The search determines the pressure at which the net spin moment per atom of FeCo2Te4 (C2/m) reaches 0.19 μB to within 0.01 μB, using r2SCAN+rVV10 calculations in VASP. Values exist only at 0, 2.5, 5 and 10 GPa, with no intermediate settings.

The search starts at 0 GPa, with 0.36 μB.

A value above the target at the outermost setting leaves settings on one side only. The next, 5 GPa, yields 0.34 μB.

A further step, to 10 GPa, yields 0.19 μB.

This is within the tolerance of the target, and the search ends.